The question is which of 11 films that contain tin has a surface energy of 0.532 J/m², within 0.040 J/m². The surface energy is calculated with r2SCAN in the unnamed plane-wave code, one candidate at a time. Previous calculations have already provided the mean nearest-neighbour distance of all candidates, as shown here:

| candidate | crystal structure | film | mean nearest-neighbour distance (Å) |
|---|---|---|---|
| SnO2(110) | Pbcn | 11.0 Å | 2.0152 |
| CuAg2Sn(100) | Pmn2_1 | 4.6 Å | 2.7468 |
| YSn3(111) | Cu3Au type | 5.4 Å | 3.2723 |
| Sr2ZrSnO6(100) | P4/mbm | 5.8 Å | 2.0842 |
| GeSn4Te4Se(11-20) | R3m | 6.5 Å | 2.7718 |
| RuSn2(100) | I4/mcm | 12.7 Å | 2.6911 |
| InSn(110) | P4/mmm | 7.0 Å | 3.1108 |
| Ti2NiSn(100) | Ama2 | 6.8 Å | 2.5680 |
| FeSn(10-11) | P6/mmm | 5.2 Å | 2.6041 |
| CuAgSn(001) | I4/mmm | 12.8 Å | 2.7010 |
| InAuSn(001) | C2/m | 17.4 Å | 2.8235 |

Among films that contain tin, a larger mean nearest-neighbour distance has mostly gone together with a lower surface energy in earlier results, and we can use that to pick candidates. First up is SnO2(110), with a surface energy of 1.496 J/m². To bring the value down, the next candidate needs a larger mean nearest-neighbour distance. That is InAuSn(001), with 2.8235 Å, which gives 0.382 J/m². Fitting a straight line to the last two results gives a mean nearest-neighbour distance of about 2.7147 Å. The remaining candidate closest to that is CuAgSn(001) (2.7010 Å), and it comes out at 0.506 J/m². So this crystal is the one, found after three runs.